**Search over strain along [100] under uniaxial stress for a prescribed density of BaMgTe2O7 (Ama2)**

This search determines the strain along [100] under uniaxial stress that brings the density of BaMgTe2O7 (Ama2) to 5.42 g/cm³, within 0.01 g/cm³. Calculations use PET-OMat-S and are performed in UPET. Runs are available only at the following settings: -3, -1.5, 0, +1.5 and +3 %.

Starting at 0 %, the result is 5.39 g/cm³. Because stretching a crystal usually lowers its density, and the value obtained so far is too low, the search moves to -1.5 %. This run gives 5.42 g/cm³. The result agrees with the target of 5.42 g/cm³ within the tolerance. The search is complete after two runs.